## Finding a crystal with a chosen surface energy among films with (11-20) faces that contain phosphorus

Our task is to find, among 9 films with (11-20) faces that contain phosphorus, a crystal with a surface energy of 0.781 J/m², within 0.010 J/m². Each candidate gets its own LDA calculation in VASP 6.6.1.

Earlier calculations tell us the mean nearest-neighbour distance of all the candidates. Let us write them down.

| candidate | crystal structure | film | mean nearest-neighbour distance (Å) |
|---|---|---|---|
| AlGa2P3(11-20) | P3m1 | 3.8 Å | 2.27 |
| Ga2SbP(11-20) | R3m | 4.0 Å | 2.36 |
| Al2AsP(11-20) | P3m1 | 3.9 Å | 2.31 |
| B3SbAsP(11-20) | P3m1 | 5.1 Å | 1.99 |
| B2PN(11-20) | R3m | 7.2 Å | 1.62 |
| Al3GaAsP3(11-20) | R3m | 5.8 Å | 2.34 |
| Ga2In2As3P(11-20) | R3m | 6.1 Å | 2.44 |
| Al2In3AsP4(11-20) | R3m | 8.1 Å | 2.41 |
| AlGa4As3P2(11-20) | R3m | 3.9 Å | 2.33 |

For films with (11-20) faces that contain phosphorus, earlier results tell us something useful: when the mean nearest-neighbour distance is larger, the surface energy is mostly lower. So we let the mean nearest-neighbour distance steer the search.

1. We try Ga2SbP(11-20) first and find 0.560 J/m².
2. That lands too low. We choose AlGa2P3(11-20), which has a smaller mean nearest-neighbour distance of 2.27 Å, and get 0.835 J/m².
3. The linear estimate from our last two results points to a mean nearest-neighbour distance of about 2.29 Å. We take Al2AsP(11-20), nearest at 2.31 Å, and get 0.790 J/m².

This crystal fits 0.781 J/m², and the search ends here after three runs.